## Solution: choosing the strain along [001] under uniaxial stress that gives SnP (rock salt) its wanted Fermi velocity

Sought is the strain along [001] under uniaxial stress that brings the Fermi velocity of SnP (rock salt) to 14.1 ×10⁵ m/s, to within 0.1 ×10⁵ m/s, as calculated with PBEsol in VASP 6.6.1. Results can be obtained for 0, +1.5, +3 and +4.5 %, and for no other settings.

A first calculation at 0 % yields 14.4 ×10⁵ m/s.

At the outermost setting the value was already too high. The remaining settings therefore all lie on one side, and +1.5 % comes next, giving 14.2 ×10⁵ m/s. That result is close enough to the target of 14.1 ×10⁵ m/s, and the search stops after two runs.